We want to find the strain along [010] under uniaxial stress at which the uniaxial stress of WMoSe4 (Pmmn) comes to −0.7 GPa, to within 0.1 GPa, using PBE+D3(BJ) calculations in the unnamed code. The available settings are -1, -0.5, +0.5 and +1 %, and any answer must come from this list.

A first run at −0.5 % yields −0.3 GPa. Our current value was too high. Physics helps here: more stretching needs more tensile stress. That fixes the side of the next setting, −1 %, and the run there gave −0.7 GPa. That meets the target of −0.7 GPa within the tolerance, which ends the search after two runs.